Matching a wanted mean nearest-neighbour distance within a set of crystals of space group Pmm2

The task is to find, among 12 crystals of space group Pmm2, a crystal with a mean nearest-neighbour distance of 2.534 Å, within 0.030 Å. We calculate the mean nearest-neighbour distance for one candidate after another, with SevenNet-0 in SevenNet.

Below, the candidates are listed with their mean atomic mass, which we know beforehand.

| candidate | mean atomic mass (u) |
|---|---|
| AlBiAsP | 85.46 |
| TiPbSeO2 | 73.21 |
| La4Sb2BrClF4 | 82.54 |
| CuAu2Pd3Sn2 | 126.77 |
| TiWO5 | 44.53 |
| TiSnSeO2 | 55.51 |
| AlGaAsN | 46.41 |
| NaZn2TlF6 | 47.21 |
| Al2InBSb4 | 83.33 |
| ZrSnPb2O6 | 72.03 |
| CoRu11 | 97.56 |
| NbMoN2 | 54.22 |

Earlier results for crystals of space group Pmm2 show that those with a higher mean atomic mass mostly have a larger mean nearest-neighbour distance. We use this to guide the choice of candidates.

1. Our starting candidate is AlGaAsN. Its mean nearest-neighbour distance turns out to be 2.082 Å.
2. The result is below the target. We therefore choose a candidate with a higher mean atomic mass, namely AlBiAsP at 85.46 u, and obtain 2.518 Å.

With this, the target of 2.534 Å is met, and the search among the crystals ends.